Which pressure brings the density of KZnF3 (cubic perovskite) to 4.32 g/cm³, within 0.02 g/cm³, can be answered with PET-MAD-S 1.6 calculations in UPET 0.3.1, and that is what was done here. The calculations can only be done at 0, 3, 6 and 12 GPa, not at values in between.

At 0 GPa, the first result is 4.06 g/cm³. Because pressure raises the density, a result that is too low points toward 3 GPa. Running that setting gives 4.20 g/cm³. Following a linear estimate based on the last two runs, the target lies near 5.6 GPa. The nearest available choice, 6 GPa, gives 4.32 g/cm³. This is close enough to the target of 4.32 g/cm³, and the search ends after three runs.